Which of 12 crystals of space group R-3m has a maximum zone-centre phonon frequency without LO shift of 1311.14 cm⁻¹, within 30.00 cm⁻¹? The maximum zone-centre phonon frequency without LO shift is computed one candidate at a time with MACE-MPA-0 in MACE.

Previous calculations provide the volume per atom for each candidate, listed below.

```
candidate   volume per atom (Å³)
Ni3IrSi8                    14.0
CrMoN2                       9.6
MgPd4O8                     13.0
InAgAuPd                    18.1
Cd2Ag4AuPd                  18.4
CoAg3                       16.4
La2AgAu4Sn                  23.6
TaNb4N5                     11.0
Ba2Al2HgO6                  17.5
ZrVH4                        7.9
ZrNiSi4                     15.8
BaPbO2                      24.6
```

Going by past results for crystals of space group R-3m, those with a larger volume per atom mostly show a lower maximum zone-centre phonon frequency without LO shift, and the candidate is chosen accordingly.

TaNb4N5 goes first and gives a maximum zone-centre phonon frequency without LO shift of 462.46 cm⁻¹. Too low. A smaller volume per atom should help, so the next candidate is ZrVH4, with a volume per atom of 7.9 Å³. It gives 1320.18 cm⁻¹. This crystal fits, so the search stops.